Sought here is a crystal among 9 crystals of space group Pmmm with a density of 3.62 g/cm³, within 0.30 g/cm³. Values come from PET-OMat-S in UPET 0.3.1, one candidate at a time.

Already known for every candidate is its mean atomic mass, given here.

```json
[
  {"candidate": "MnCoNi2Pd2Pt2", "mean atomic mass (u)": 104},
  {"candidate": "CsKPdBr4", "mean atomic mass (u)": 85},
  {"candidate": "Mg3PtTe2Se2", "mean atomic mass (u)": 85},
  {"candidate": "LiSbS2", "mean atomic mass (u)": 48},
  {"candidate": "TaNbAl12Mo2", "mean atomic mass (u)": 49},
  {"candidate": "InCuAgPt", "mean atomic mass (u)": 120},
  {"candidate": "Fe3Ni8Pt", "mean atomic mass (u)": 69},
  {"candidate": "Ni5Pt", "mean atomic mass (u)": 81},
  {"candidate": "MnFe2Co", "mean atomic mass (u)": 56}
]
```

For crystals of space group Pmmm, a higher mean atomic mass has mostly gone with a higher density in earlier results. The choice is guided by that.

A first calculation, for Mg3PtTe2Se2, returns 6.09 g/cm³. Above target, so the search moves to a lower mean atomic mass: Fe3Ni8Pt at 69 u gives 10.02 g/cm³. Contrary to the rule of thumb, Fe3Ni8Pt takes the result away from the target, showing that mean atomic mass is not the whole story. Searching continues. With the value too high, LiSbS2 is tried next for its lower mean atomic mass of 48 u. Result: 3.48 g/cm³. This is the crystal that was looked for. It meets 3.62 g/cm³, and the search needed three runs.